Goal: find, among 15 crystals of two elements, a crystal with a degree of spin polarisation near the Fermi level of 26 %, within 4 %. We run r2SCAN in GPAW on one candidate at a time. Here is the mean nearest-neighbour distance of each candidate, from earlier calculations:

\begin{tabular}{lrr}
\hline
candidate & structure & mean nearest-neighbour distance (Å) \\
\hline
MnGa2 & P4/mmm & 2.53 \\
CrRh3 & Cu3Au type & 2.69 \\
CdCo & P6/mmm & 2.62 \\
FeS & rock salt & 2.50 \\
FeO & rock salt & 2.14 \\
FePt & CsCl type & 2.65 \\
VO2 & P4\_2/mnm & 1.91 \\
MnSb & NiAs type & 2.80 \\
Co7Ir3 & P3m1 & 2.50 \\
MnRu & CsCl type & 2.60 \\
CoMo & CsCl type & 2.60 \\
GaFe & CsCl type & 2.56 \\
RuMo & CsCl type & 2.69 \\
CoCu3 & P6\_3/mmc & 2.53 \\
CoPt & P4/mmm & 2.66 \\
\hline
\end{tabular}

For crystals of two elements, a larger mean nearest-neighbour distance has mostly gone with a lower degree of spin polarisation near the Fermi level in earlier results, so that's a useful guide here.

1. First up is CdCo: 52 %.
2. Too high. Next is MnSb, whose mean nearest-neighbour distance is larger at 2.80 Å, and it gives 5 %.
3. Since the result is below the target, we pick FePt with its smaller mean nearest-neighbour distance of 2.65 Å. That gives 74 %.
4. The value being too high, the search turns to CrRh3, which has a larger mean nearest-neighbour distance (2.69 Å). Its calculated value is 23 %.

We can stop here. CrRh3 has 23 %, which meets the target of 26 %, after four runs.